# Searching sheets that contain oxygen for a wanted ionisation energy

Goal: among 13 sheets that contain oxygen, one with an ionisation energy of 8.243 eV, within 0.200 eV. I run PBE+D3(BJ) in VASP on the candidates one after the other. Earlier calculations give the following mean nearest-neighbour distances for the candidates:

| candidate | form | mean nearest-neighbour distance (Å) |
|---|---|---|
| Ta2Mo2O11 | single layer | 1.8142 |
| NiO2 | 4 layers | 1.8804 |
| SnO2 | parallel, O over a deeper O | 2.1182 |
| AsPO4 | single layer | 1.5961 |
| LiIO4 | 2 layers | 1.8427 |
| Sb2S2O | 2 layers | 2.4219 |
| ZrMo2O8 | 2 layers | 1.7908 |
| Ti2CO2 | 3 layers | 1.8790 |
| SnO | 5 layers | 2.2444 |
| SI2O6 | 2 layers | 1.7196 |
| CdBiClO2 | single layer | 2.2333 |
| Bi2BrClO2 | 2 layers | 2.5903 |
| V2O5 | single layer | 1.7013 |

Previous results for sheets that contain oxygen link a larger mean nearest-neighbour distance with a lower ionisation energy in most cases, and I choose the next candidate with that in mind.

For V2O5, the first candidate, the result is 8.845 eV. Too high. I moved to Ta2Mo2O11, whose mean nearest-neighbour distance is larger (1.8142 Å), and got 8.638 eV. The last two results point, along a straight line, to a mean nearest-neighbour distance near 2.0296 Å. I ran SnO2, whose mean nearest-neighbour distance is 2.1182 Å, and got 8.289 eV. Good enough: this crystal meets the target, and it took three runs.